Search for a target effective hole mass among crystals of space group Immm

We looked for an effective hole mass of 1.624 mₑ, within 0.020 mₑ, among 12 crystals of space group Immm. One candidate at a time was calculated with PBE in GPAW. For each candidate, the band gap has been calculated previously. The values are collected below.

| candidate | band gap (eV) |
|---|---|
| Zr3GeO8 | 2.1 |
| Sc3In2N5 | 1.2 |
| TiSiSn2O8 | 1.7 |
| Zr3HfO8 | 3.6 |
| Hf2GeSnO8 | 1.9 |
| Hf2SiSnO8 | 2.0 |
| Si3SnO8 | 3.2 |
| ZrSi2SnO8 | 2.3 |
| SiSn3O8 | 1.3 |
| ZrHf2Si4SnO16 | 2.1 |
| Ge3SnO8 | 0.9 |
| TiGe3O8 | 1.6 |

Among crystals of space group Immm, a larger band gap mostly goes with a larger effective hole mass, according to earlier results. We use this to guide the search.

Zr3GeO8 was calculated first and gave an effective hole mass of 1.907 mₑ.

To lower the result, the next candidate needed a smaller band gap. TiGe3O8, with 1.6 eV, gave 1.549 mₑ.

A linear estimate based on the last two results points to a band gap of about 1.7 eV. The next candidate was therefore TiSiSn2O8, at 1.7 eV, which gave 1.626 mₑ.

It is therefore the crystal that was looked for. The search required three runs.